Question: what pressure gives ZrHfN (Cmmm) a mean nearest-neighbour distance of 2.2262 Å, within 0.0030 Å? Runs at several settings with PBEsol in VASP answer it. The calculations are limited to 0, 4, 8 and 16 GPa, and no other settings are possible.

Starting at 4 GPa, the value comes out as 2.2101 Å. The value so far is too low. Since pressure usually brings the atoms closer together, the next setting should lie on the side that corrects this, so the next run uses 0 GPa. It gives 2.2252 Å. That is close enough to the target 2.2262 Å, and the search ends after two runs.